The question was at which biaxial strain in the (10-10) plane the volume per atom of GaSe (P6_3/mmc) comes to 25.377 Å³, within 0.060 Å³. I answered it by calculations with r2SCAN+D3(BJ) in the unnamed code. Only the settings -1, 0, +1 and +2 % can be run, and no values in between.

A first run at 0 % gave a value of 24.585 Å³. With the result too low, I relied on the fact that stretching a crystal usually gives it more volume. That points towards +2 %, which gave 25.412 Å³. With this result the target is met within the tolerance, after two runs.